Screening sheets that contain selenium for a chosen minimum direct gap

We seek a crystal among 11 sheets that contain selenium with a minimum direct gap of 0.806 eV, within 0.020 eV. The minimum direct gap is computed for one candidate at a time. The calculations use PBE+D3(BJ) in GPAW 26.7.0. The mean nearest-neighbour distances below are taken from earlier calculations, one per candidate.

\begin{tabular}{lrr}
\hline
candidate & form & mean nearest-neighbour distance (Å) \\
\hline
HfSn3Se8 & 3 layers & 2.70 \\
SnSeS & turned 180°, S over S & 2.64 \\
ZrSn3Se8 & 2 layers & 2.70 \\
Sn2Se3S & 3 layers & 2.66 \\
GaInSe3 & single layer & 2.51 \\
SnSe2 & parallel, Se over Sn & 2.72 \\
ZrHfSeS5 & 2 layers & 2.39 \\
SbAsTeSe2 & turned 180°, Se over Te & 2.77 \\
Sb2TeSe2 & 3 layers & 2.90 \\
Sb2As2Te5Se & 2 layers & 2.85 \\
ZrPtTe2Se2 & single layer & 2.62 \\
\hline
\end{tabular}

We limit the rule to sheets that contain selenium. For these, earlier results show that a larger mean nearest-neighbour distance mostly means a smaller minimum direct gap. The next candidate is chosen accordingly. The first calculation is for Sb2As2Te5Se. It yields 0.463 eV. This is too low. So a crystal with a smaller mean nearest-neighbour distance comes next. That is Sn2Se3S, with a mean nearest-neighbour distance of 2.66 Å. It gives 0.802 eV. This crystal meets the target of 0.806 eV. The search stops here.